A worked example: screening films that contain molybdenum by surface energy

Among 8 films that contain molybdenum, we look for one whose surface energy comes to 2.0 J/m², allowing 0.1 J/m² either way. We calculate the surface energy with r2SCAN in the unnamed plane-wave code, one crystal at a time.

For each candidate, the mean nearest-neighbour distance is already known from earlier calculations. The table that follows lists them.

| candidate | crystal structure | film | mean nearest-neighbour distance (Å) |
|---|---|---|---|
| Al3Ru4Mo(100) | I4/mmm | 6.4 Å | 2.561 |
| HfTiMo2Si4(100) | C2/m | 18.8 Å | 2.496 |
| In2MoO6(001) | P4_2/mnm | 19.3 Å | 1.962 |
| MoGeO2(11-20) | R-3m | 8.4 Å | 2.046 |
| Ba2MoO4(001) | I4/mmm | 13.5 Å | 2.238 |
| Ru3Mo(0001) | P6_3/mmc | 6.4 Å | 2.592 |
| NbWMo2(010) | Cmm2 | 9.1 Å | 2.694 |
| TaMo(100) | Cmmm | 6.5 Å | 2.628 |

Among films that contain molybdenum, a larger mean nearest-neighbour distance mostly goes together with a higher surface energy, as earlier results show. This gives us a useful hint for choosing the next candidate.

We begin the search with TaMo(100). The result is 3.6 J/m². To bring the value down, a crystal with a smaller mean nearest-neighbour distance is needed. Ba2MoO4(001), with a mean nearest-neighbour distance of 2.238 Å, gives 0.5 J/m². If we draw a straight line through the last two results, it reaches the target at a mean nearest-neighbour distance of roughly 2.427 Å. The closest remaining candidate is HfTiMo2Si4(100) (2.496 Å), which gives 2.2 J/m². The search has now run its course without finding the crystal it was looking for. Based on the results and the rule we followed, the mean nearest-neighbour distance of that crystal should lie between 2.238 Å and 2.496 Å. The remaining candidates all lie outside this range. For reference, the closest result was that of HfTiMo2Si4(100), at 2.2 J/m².